We search for the share of Ta replaced by V at which the lattice parameter c of TaB (Cmcm) reaches 4.563 Å within 0.020 Å, computing each run with r2SCAN in VASP. We restrict the calculations to the settings 0, 25, 50, 75 and 100 %, since the setup admits no others.

At 100 %, the first calculation yields 4.283 Å. The value from the first run is too low. That run used an extreme setting, so the search moves to the one side left open and tries 50 %. The result is 4.485 Å. Drawing a straight line through the last two results, we expect the target at about 31 %. The run at 25 %, the nearest setting, yields 4.574 Å. With 4.574 Å at 25 %, we reach the target of 4.563 Å. We stop after three runs.